# Locating a crystal with a given band gap among crystals of two elements

Which of 9 crystals of two elements has a band gap of 4.31 eV, to within 0.20 eV? The band gap is calculated for one candidate at a time, with PBE+rVV10L in VASP. Structural relaxation was done beforehand, with r2SCAN+D3(BJ). The mean atomic mass needs no calculation, as it is known for all candidates. It is shown in the table below.

| candidate | structure | mean atomic mass (u) |
|---|---|---|
| In2S3 | R-3m | 65.16 |
| NbCl5 | I4/m | 45.03 |
| In2Te3 | R-3m | 122.49 |
| NbF5 | I4/m | 31.32 |
| AlCl3 | C2/m | 33.33 |
| In2Se3 | R-3m | 93.31 |
| WS2 | R3m | 82.65 |
| NbBr5 | I4/m | 82.07 |
| HfS2 | CdI2 type | 80.87 |

Among crystals of two elements, a higher mean atomic mass has mostly gone with a smaller band gap in earlier results. This helps us decide which candidate to try. We start with NbBr5. Its band gap is calculated to be 1.05 eV. Too low. A lower mean atomic mass should help, so NbF5 is next, with a mean atomic mass of 31.32 u. It gives 4.44 eV. That matches the target of 4.31 eV within the tolerance, and the search is complete after two runs.